Using PBEsol in VASP, we search for the pressure at which the magnetocrystalline anisotropy per volume of CoPd (R-3m) comes to 1.736 MJ/m³, allowing a deviation of 0.010 MJ/m³. We can run the calculation only at 0, 3, 6, 9 and 12 GPa.

The search opens with a run at 3 GPa. It yields 1.834 MJ/m³.

The value exceeds the target, and one point alone gives no direction. We therefore run at 9 GPa and find 1.736 MJ/m³. With this value inside the tolerance, the search stops. It takes two runs in all.